Among 10 crystals that contain arsenic, which has a formation energy of -1.04 eV/atom, within 0.04 eV/atom? To find out, we calculated the formation energy of one candidate at a time with PBE+D3 in SIESTA 5.4.2. Earlier calculations give the volume per atom of every candidate. These values are collected in the table below.

| candidate | structure | volume per atom (Å³) |
|---|---|---|
| Al2In3Sb3As2 | R3m | 30.81 |
| Ge2As2O | Cmc2_1 | 21.60 |
| Ge3Sn3As8 | R3 | 26.30 |
| In7As2P5 | Imm2 | 27.18 |
| BiAsF10 | P4/m | 15.20 |
| AlGaIn2As4 | Cm | 26.26 |
| In2AsP | R3m | 27.84 |
| Al2SbAs | P3m1 | 26.71 |
| In2AsP | Pca2_1 | 25.35 |
| Ga5As3P2 | R3m | 22.49 |

The choice is guided by earlier results for crystals that contain arsenic: those with a larger volume per atom mostly also have a higher formation energy.

The first candidate is Ge3Sn3As8, whose formation energy comes out as 0.14 eV/atom.

Since the result is too high, we moved to a smaller volume per atom and calculated BiAsF10 (15.20 Å³), obtaining -1.72 eV/atom.

Too low a value calls for a larger volume per atom. The next candidate is Ge2As2O, at 21.60 Å³, and it gives -0.35 eV/atom.

After three runs, the search was stopped without a match. Read together with the selection rule, the computed values point to a volume per atom between 15.20 Å³ and 21.60 Å³, but none of the remaining candidates lies in that range. Of all results, that of BiAsF10 came closest, at -1.72 eV/atom.